### Screening films with (010) faces for a given ionisation energy

One candidate at a time, PBEsol calculations in Quantum ESPRESSO give the ionisation energy of 11 films with (010) faces, until one reaches 3.55 eV within 0.10 eV. Known from earlier work, the mean nearest-neighbour distance of each candidate is shown below.

```
candidate	crystal structure	film	mean nearest-neighbour distance (Å)
CdCu2SnO4(010)	C2/m	6.5 Å	1.90
Al2In2BAs5(010)	Cm	4.0 Å	2.29
BaCSNCl(010)	P2_1/m	4.6 Å	1.94
LiBO2(010)	P2_1/c	10.9 Å	1.49
Sc5GaN6(010)	C2/m	9.4 Å	2.07
Ga3InAs2P2(010)	Cm	8.0 Å	2.39
TiGeO4(010)	Cmmm	12.9 Å	1.86
ZrS2(010)	P2_1/c	6.3 Å	2.42
Sc3In2N5(010)	Immm	9.1 Å	2.23
ZrHfO4(010)	Pc	15.1 Å	2.06
Ge2N2O(010)	Cmc2_1	5.8 Å	1.76
```

Previous work on films with (010) faces shows that their mean nearest-neighbour distances and ionisation energies mostly move in opposite directions, which guides the selection. Starting with LiBO2(010), we obtain an ionisation energy of 6.44 eV. Since the value exceeds the target, Sc5GaN6(010) follows, with a larger mean nearest-neighbour distance of 2.07 Å. It yields 3.58 eV. That settles the search: this crystal is the one wanted.